Screening crystals of three elements by band gap

Here the question is which of 10 crystals of three elements reaches a band gap of 4.74 eV, within 0.20 eV. We answer it by calculating one candidate after another with HSE06@PBE in GPAW. We take the geometries from an earlier relaxation with PBEsol. The following table gives the known mean atomic mass of all candidates.

| candidate | mean atomic mass (u) |
|---|---|
| GeSn3F8 (C2) | 48.4 |
| LiTaO3 (R-3) | 47.2 |
| AlInF6 (R-3) | 32.0 |
| La2SeO6 (C2/c) | 50.3 |
| Ga3In5Te8 (C2) | 112.8 |
| MgRh2O4 (spinel) | 42.0 |
| K3Au3Sb2 (R-3m) | 119.0 |
| Pb2P2S7 (C2) | 63.7 |
| TaAl3O7 (C222_1) | 34.0 |
| AlGa7Sb8 (P-4m2) | 93.1 |

Earlier results indicate that, within crystals of three elements, the band gap is mostly smaller where the mean atomic mass is higher. This trend guides the selection. We begin with MgRh2O4 and obtain 2.99 eV. The result falls short of the target. We turn to a crystal with a lower mean atomic mass, AlInF6 with 32.0 u, and obtain 7.64 eV. A straight line through the last two results puts the target at a mean atomic mass of about 38.2 u. Of the candidates left, TaAl3O7 comes nearest with 34.0 u, and it gives 4.61 eV. This crystal is the one the search looks for, so the search ends.